**CuAg11Sn4 (Fmm2): density as a function of biaxial strain in the (010) plane**

This entry seeks the biaxial strain in the (010) plane at which CuAg11Sn4 (Fmm2) has a density of 9.60 g/cm³. A deviation of 0.03 g/cm³ is accepted. The runs use PBE in the unnamed plane-wave code. Each run must use one of the settings -3, -1.5, 0, +1.5 and +3 %.

A first calculation at 0 % yields 9.39 g/cm³.

The value so far is too low. It is known that stretching a crystal usually lowers its density. The next setting is chosen on the side this points to. That setting is -3 %. It gives 9.59 g/cm³. The tolerance is met. The search is complete after two runs.